Crystals that contain lithium and the search for a wanted formation energy

Which of 10 crystals that contain lithium has a formation energy of −2.13 eV/atom, within 0.07 eV/atom? We calculate the formation energy with PBE in CP2K, one candidate at a time. For each candidate, the volume per atom is already known from previous calculations. The table collects these values.

| candidate | structure | volume per atom (Å³) |
|---|---|---|
| LiInS | P4/mmm | 22.65 |
| LiZnAsO4 | I-4 | 13.49 |
| Li18Si3Ge5 | P3m1 | 15.45 |
| LiZn3SbO6 | R-3c | 12.35 |
| LiMg2P2 | I4/mmm | 20.64 |
| Li2CdSi2Sn | R3m | 20.81 |
| KLiTa2O6 | R3 | 12.66 |
| Li3AgSe2 | R-3m | 18.23 |
| Li2ZnSnS4 | I-4 | 22.05 |
| Li2AlCoO4 | C2/m | 8.26 |

Among crystals that contain lithium, a larger volume per atom mostly goes with a higher formation energy, as earlier results show. The search uses this relation to choose its candidates.

A first calculation, for LiZnAsO4, returns −1.49 eV/atom. This result is too high, so we turn to a crystal with a smaller volume per atom: Li2AlCoO4, whose volume per atom is 8.26 Å³. It gives −2.11 eV/atom. The crystal therefore satisfies the condition, and the search stops here.